Among 13 crystals of space group P3m1 that contain silicon, we look for a density of 7.453 g/cm³ within 0.100 g/cm³. Candidates are run one after another with SevenNet-0 in SevenNet 0.13.0.

Below, every candidate appears with its known mean atomic mass.

```
candidate    mean atomic mass (u)
Si4GeSn2C5                     40
Nb2Cr2SiC3                     44
CoNiSi                         49
Si3Ge5Sn2                      68
Si3Ge2C                        40
Si2GeC                         35
HfSi3C4                        39
ZrSi5C6                        25
Zr3Ni2PdSi3                    65
HfSi5C6                        33
ZrSi5Ge3C3                     40
TiSi5C6                        22
Ni3Si5As                       43
```

The choice is guided by earlier results for crystals of space group P3m1 that contain silicon: where the mean atomic mass is higher, the density is mostly higher as well.

Starting from Nb2Cr2SiC3, the calculated density is 6.535 g/cm³.

Below target, so we choose a higher mean atomic mass. CoNiSi (49 u) gives 7.487 g/cm³.

With this result, the crystal that was looked for is found after two runs.